**Matching the minimum direct gap of SiGeN2O (Cm) to a goal through the biaxial strain in the (001) plane**

We want to find the biaxial strain in the (001) plane at which SiGeN2O (Cm) has a minimum direct gap of 3.646 eV, give or take 0.010 eV. To find it, we run LDA calculations in Quantum ESPRESSO. All calculations start from crystal structures relaxed with PBEsol. The available settings are limited to -1.5, -1, -0.5 and 0 %.

At 0 %, the first calculation yields 3.513 eV. The first run already used a setting at one end of the range, and its result came out too low. That leaves only the settings on one side, so the next run uses -1 %, which gives 3.646 eV. The result is close enough to the target, so we are done after two runs.